Locating the strain along [11-20] under uniaxial stress at which Ga8TeSe7 (P3m1) reached the desired minimum direct gap

In this section, the strain along [11-20] under uniaxial stress was sought at which the minimum direct gap of Ga8TeSe7 (P3m1) reached 1.16 eV to within 0.01 eV. The runs were made with HSE06@PBE in GPAW. The crystal structures had been relaxed beforehand with PBE+D3(BJ). Only the settings 0, +0.5, +1 and +1.5 % were open to calculation.

Starting at 0 %, the calculation gave 1.20 eV. The first run used the extreme setting at one end of the available range, and its value was already too high. Only settings on one side of it could therefore bring the value down, and the next run used +1 %, which gave 1.13 eV. The last two runs, joined by a straight line, pointed to about +0.57 %. The next run was therefore made at +0.5 %, the nearest setting available, and gave 1.16 eV. With 1.16 eV at +0.5 %, the target was met, and no further runs were needed. The search had taken three runs.